We calculate the band gap of MoS2 (single layer) with PBE in FLEUR MaX-R8.1 at several values of the biaxial strain in its plane, and stop when it reaches 1.64 eV within 0.01 eV. Before these calculations, PBEsol relaxes all crystal structures. We restrict the search to 0, +0.5, +1 and +1.5 %, since the setup allows runs at these settings only.

The first run, at 0 %, gives 1.81 eV. At the outermost setting the first run gives a value that is too high. The remaining candidates all lie on one side, and the next run, with +0.5 %, gives 1.75 eV. Drawing a straight line through the last two results, we expect the target at about +1.42 %. The closest setting we can use is +1.5 %, which gives 1.52 eV. A linear estimate from the last two runs puts the target near +0.98 %. We run the nearest available setting, +1 %, and get 1.64 eV. The value is close enough to 1.64 eV, so no further runs follow.